PET-OMAD-S calculations in UPET 0.3.1, one candidate at a time, are used to find which of 12 crystals that contain antimony has a density of 4.05 g/cm³ to within 0.10 g/cm³. The table lists the mean atomic mass, known beforehand, for each candidate.

```
candidate            mean atomic mass (u)
Li2NbSbO6 (R-3)                      32.5
Ga6Sb5N (Cm)                         86.8
GaIn3Sb3As (Amm2)                   106.8
Al2GaInSb2As2 (Pm)                   79.0
LaSb2As3 (P-6m2)                    101.2
Ga4Sb2AsP (R3m)                      78.5
Na6ZnSb2 (C2/m)                      49.6
MgSiSb2 (R3m)                        74.0
Mg4Ag3PdSb4 (P-43m)                  84.5
Al4SbAs2P (I-4)                      51.3
Y3ScSb4 (Pm-3m)                      99.8
KHgSb (P6_3mc)                      120.5
```

In earlier results for crystals that contain antimony, mean atomic mass and density mostly rise together: a higher mean atomic mass goes with a higher density. The next candidate is chosen on that basis.

The first candidate is Al2GaInSb2As2. Its density comes out as 4.84 g/cm³. The result is too high. Moving to a lower mean atomic mass, Al4SbAs2P at 51.3 u gives 3.61 g/cm³. The result is too low. Moving to a higher mean atomic mass, MgSiSb2 at 74.0 u gives 4.07 g/cm³. This crystal matches the target within the tolerance, which ends the search after three runs.